Search for a target electronic permittivity among crystals that contain calcium

The question considered is which of 11 crystals that contain calcium reaches an electronic permittivity of 4.42, with a tolerance of 0.10. The electronic permittivity is computed candidate by candidate, with PBEsol in VASP 6.6.1.

The minimum direct gap of each candidate is known from earlier calculations and is listed below.

| candidate | minimum direct gap (eV) |
|---|---|
| CaCO3 (R-3c) | 5.10 |
| Na3CaYS4 (P-43m) | 3.15 |
| CaC2 (I4/mmm) | 2.17 |
| Ca2TaBiO6 (Pmm2) | 2.00 |
| Ba2CaWO6 (I4/m) | 2.93 |
| SrCa2F6 (I4/mmm) | 7.12 |
| CaBiAsO6 (P312) | 1.85 |
| Na2CaOF2 (P4/mmm) | 2.18 |
| Sr3CaSe4 (Pm-3m) | 1.99 |
| CaMoPb2O6 (Fm-3m) | 1.75 |
| Ca3ZnO4 (Cmmm) | 2.96 |

For crystals that contain calcium, earlier results indicate that minimum direct gap and electronic permittivity mostly move in opposite directions. Candidates with a larger minimum direct gap are therefore expected to have a lower electronic permittivity.

The first calculation, for Na2CaOF2, yields 2.31.

This result is too low. A crystal with a smaller minimum direct gap is therefore next. This is CaMoPb2O6, with a minimum direct gap of 1.75 eV. It gives 7.35.

On a straight line through the last two points, the target corresponds to a minimum direct gap of approximately 2.00 eV. The nearest remaining crystal, Ca2TaBiO6 (2.00 eV), gives 4.39.

With this result the target of 4.42 is met within the tolerance, and this crystal is therefore the answer.